The goal is a volume per atom of 22.826 Å³, within 0.700 Å³, found among 13 crystals that contain aluminium. The volume per atom of each candidate is calculated in turn with SevenNet-0+D3(BJ) in SevenNet.

For guidance, here is the known mean atomic mass of each candidate.

```
candidate,mean atomic mass (u)
Al3BiO6 (R3),39
Al2GaInO6 (Cm),33
Al2SbAs (Pmm2),63
AlH3 (Pnnm),8
Al2GaInO6 (P-6m2),33
Al2GaB3N6 (Cm),20
YScAl2N4 (P2/m),30
ScAlIn2O6 (C2/m),40
Al3InO6 (Pc),29
MgZrAl2O6 (R32),27
AlGaIn2O6 (P-6m2),42
Al2Ga2Sb3As (Cm),79
GaAlN2 (Cm),31
```

Among crystals that contain aluminium, a higher mean atomic mass has mostly gone with a larger volume per atom in earlier results. That guides the choice here.

Candidate one is Al2Ga2Sb3As, which gives 27.281 Å³. Since the result is too high, we turn to Al2SbAs, which has a lower mean atomic mass (63 u). It gives 25.629 Å³. That is too high, so next is a crystal with a lower mean atomic mass. This is AlGaIn2O6, at 42 u, and it gives 11.421 Å³. The window for the mean atomic mass is 42 u to 63 u, based on the results so far and the rule guiding the search. Checked against the untried candidates, it comes up empty. The nearest value we found was 25.629 Å³, for Al2SbAs. The search ends without a match.